The aim was to find the biaxial strain in the (001) plane at which the density of Ni7Au (P4/mmm) reached 11.24 g/cm³, within 0.02 g/cm³. Each run was an EAM calculation in LAMMPS 22 Jul 2025. The settings open to the runs were limited to -4.5, -3, -1.5 and 0 %.

At 0 %, the first result was 10.87 g/cm³. The last value was too low. The next setting, -3 %, was taken from the side indicated by the fact that stretching a crystal usually lowers its density, and the run gave 11.12 g/cm³. A linear estimate from the last two runs put the target at about -4.4 %, so the next run was at -4.5 %, the closest setting available. It gave 11.24 g/cm³. This met the target: at -4.5 % the value was 11.24 g/cm³, after three runs in all.